Search over thickness of a film with (11-20) faces for a set mean nearest-neighbour distance in Ca2P (R-3m)

PET-MAD-S 1.6 calculations in UPET are used to find the thickness of a film with (11-20) faces that gives Ca2P (R-3m) a mean nearest-neighbour distance of 2.790 Å. A result within 0.003 Å counts as a match. The choice of setting is limited to 6.2, 10.4, 14.6 and 18.7 Å.

Starting at 14.6 Å gives a value of 2.778 Å. This is too low. One run does not show which way to go, so a second run is made at 6.2 Å. It gives 2.725 Å. The last step went the wrong way. The next run is at 18.7 Å, on the other side. It gives 2.790 Å. That is within the allowed distance from 2.790 Å. The search is complete.